### Identifying, among sheets that contain selenium, a crystal with the required in-plane Young's modulus

Among 10 sheets that contain selenium, we seek one whose in-plane Young's modulus is 64.4 N/m within 2.0 N/m, calculating candidates one by one with PET-OMAD-S in UPET. The table below lists the mean nearest-neighbour distance of each candidate, taken from calculations carried out previously.

```
candidate   mean nearest-neighbour distance (Å)
In2TeSe                                   2.734
Ga6Te2Se3S                                2.444
GaSe                                      2.446
BiSbTe2Se                                 2.996
Ga2TeSe2                                  2.608
Ga6TeSe2S3                                2.417
Al2TeSe                                   2.549
ZrHfSnSe6                                 2.671
Ga2TeSe                                   2.498
Mo2SeS3                                   2.408
```

The choice is guided by earlier results for sheets that contain selenium, in which the in-plane Young's modulus is mostly lower where the mean nearest-neighbour distance is larger.

1. For BiSbTe2Se, the first crystal calculated, the in-plane Young's modulus is 43.1 N/m.
2. The next candidate, In2TeSe, has a smaller mean nearest-neighbour distance, namely 2.734 Å, since the last result was too low. Its value is 41.0 N/m.
3. With In2TeSe, the value has moved in the wrong direction, so factors other than the mean nearest-neighbour distance must play a part. The search goes on. Being too low, the result points towards a smaller mean nearest-neighbour distance. The choice falls on Al2TeSe (2.549 Å), which gives 56.5 N/m.
4. A straight line through the last two results puts the target at a mean nearest-neighbour distance of about 2.455 Å. Of the remaining candidates, GaSe comes nearest (2.446 Å), and it gives 65.4 N/m.

The result agrees with the target of 64.4 N/m to within the tolerance, so this crystal is the one required.